# Search over strain along [11-20] under uniaxial stress for a given volume per atom of WS2 (P6_3/mmc)

For WS2 (P6_3/mmc), we look for the strain along [11-20] under uniaxial stress at which the volume per atom equals 17.54 Å³ within a tolerance of 0.02 Å³. The answer is found by running PBE+D3(BJ) calculations in the unnamed code at several settings. Runs can be carried out at 0, +1, +2 and +3 % and at no other settings.

Starting at 0 %, the value obtained is 17.43 Å³. The result up to here was too low. Given that stretching a crystal usually gives it more volume, the appropriate next setting was +2 %, and it gave 17.66 Å³.

From a straight line through the previous two points, the target should lie at about +1.0 %. The run at +1 %, the closest setting available, returns 17.55 Å³. This meets the target of 17.54 Å³ within the tolerance, and the search stopped after three runs in total.